This section concerns the biaxial strain in the (001) plane needed for the density of Y2TeO2 (I4/mmm) to reach 5.91 g/cm³, within a tolerance of 0.01 g/cm³. I ran CHGNet 0.3.0+D3(BJ) calculations in the chgnet package at successive settings. Calculations can be carried out only at the following settings: -1, 0, +1 and +2 %.

The first run, at 0 %, gave 5.99 g/cm³. It is known that stretching a crystal usually lowers its density. As my value so far was too high, I moved to +1 %, where the calculation gave 5.95 g/cm³. From a linear estimate through the last two points, the target should lie at roughly +2.0 %. I chose +2 % as the nearest available setting, which gave 5.91 g/cm³. This meets the target: at +2 % the value is 5.91 g/cm³, reached after three runs.